For CuBiAsCl (R3m), we searched for the pressure yielding a volume per atom of 24.7 Å³ within 0.1 Å³, with each run calculated at the PBE+D3(BJ) level in Quantum ESPRESSO. Runs can be carried out only at 0, 1, 2, 3 and 4 GPa, with no intermediate settings.

At 0 GPa, the initial run returns 26.6 Å³.

With the current value too high, the choice of the next setting follows from the fact that pressure lowers the volume per atom. Accordingly, 2 GPa is calculated next and yields 25.3 Å³.

According to a linear estimate from the last two runs, the target is reached at about 2.9 GPa. At 3 GPa, the closest available setting, we find 24.8 Å³.

The result lies close enough to 24.7 Å³ to fall within the tolerance, and no further runs are needed.